Which of 9 crystals that contain tin has a minimum direct gap of 2.68 eV, within 0.10 eV? The minimum direct gap is calculated for one candidate at a time with r2SCAN+rVV10 in the unnamed code.

The mean atomic mass of each candidate is already known:

\begin{tabular}{lrr}
\hline
candidate & structure & mean atomic mass (u) \\
\hline
Sr2HfSnO6 & P4/mmm & 56.84 \\
ZnSn3O4 & I4mm & 60.69 \\
SiGeSn2O8 & P2 & 38.84 \\
GeSn2Se2S & P3m1 & 83.34 \\
TiSnSe2S2 & P3m1 & 64.77 \\
HfTiSn2O6 & Pmm2 & 55.98 \\
Zn2GeSnO6 & R3 & 41.81 \\
Si3SnO8 & P3m1 & 27.58 \\
SnPbO3 & cubic perovskite & 74.78 \\
\hline
\end{tabular}

Among crystals that contain tin, a higher mean atomic mass has mostly gone with a smaller minimum direct gap in earlier results. The choice of candidates follows this rule. The first calculation, of SiGeSn2O8, yields 2.98 eV. The value is too high. Zn2GeSnO6 is calculated next, because its mean atomic mass of 41.81 u is higher. The result is 2.71 eV. This crystal is therefore the one sought, and the search ends.